There are 13 crystals that contain aluminium to choose from, and the goal is a band gap of 2.345 eV within 0.100 eV. Candidates are calculated in turn with LDA in SIESTA 5.4.2. The crystal structures were relaxed with rVV10 beforehand, and these calculations use those geometries.

The table below gives the known mean atomic mass of each candidate.

```
candidate	mean atomic mass (u)
Al5InAsN5 (P3m1)	33
AlBN2 (Pmma)	16
AlB2N3 (R32)	15
AlB5P6 (P-62m)	22
Al5BAsN5 (P3m1)	24
YAlBN3 (P-3m1)	28
AlB5N6 (P-62m)	14
AlB5N6 (P-6m2)	14
AlB3N4 (C2/m)	14
Al5GaAsN5 (P3m1)	29
AlBSb2 (Amm2)	70
AlB3Sb4 (C2/m)	68
AlBAs2 (Amm2)	47
```

Among crystals that contain aluminium, a higher mean atomic mass has mostly gone with a smaller band gap in earlier results, so the next candidate is chosen accordingly.

Starting with AlBAs2, the calculated band gap is 0.578 eV. To bring the value up, the next candidate has a lower mean atomic mass: AlB5P6 (22 u). The result is 0.381 eV. Against the rule of thumb, AlB5P6 took the value further from the target. Clearly the mean atomic mass does not decide everything, and the search continues. To bring the value up, the next candidate has a lower mean atomic mass: AlB5N6 (P-62m) (14 u). The result is 3.628 eV. From the last two results, the linear estimate is a mean atomic mass of about 17 u. Among those left, AlBN2 is nearest with 16 u. It gives 2.397 eV. With this result inside the tolerance, the search is complete after four runs.